An effective electron mass of 0.58 mₑ, within 0.02 mₑ, is wanted from one of 10 crystals of space group I-4m2. Calculations with SCAN in VASP 6.6.1 test the candidates one after another.

We already know the band gaps from earlier calculations. They are:

```
candidate  band gap (eV)
Mg4CdO5             2.31
Al2InAs3            1.46
KScF4               6.44
KAlF4               7.46
Si2SnC3             1.40
KGaF4               6.09
Al2InSb3            1.02
ZrGeO4              3.49
Si5Sn               0.47
Al2BAsP2            1.02
```

For crystals of space group I-4m2, earlier results show that a larger band gap mostly goes with a larger effective electron mass. This guides the choice.

1. The first calculation, for KScF4, gives an effective electron mass of 2.71 mₑ.
2. Since the value is too high, the next candidate has a smaller band gap. That is Si5Sn, with 0.47 eV. Its result is 0.29 mₑ.
3. That is too low. So we take a crystal with a larger band gap: Al2InAs3, at 1.46 eV. It gives 0.09 mₑ.
4. The result for Al2InAs3 went the wrong way. The band gap does not fully control the result. The search continues. Since the value is too low, the next candidate has a larger band gap. That is ZrGeO4, with 3.49 eV. Its result is 0.59 mₑ.

That matches the target of 0.58 mₑ. The search ends here.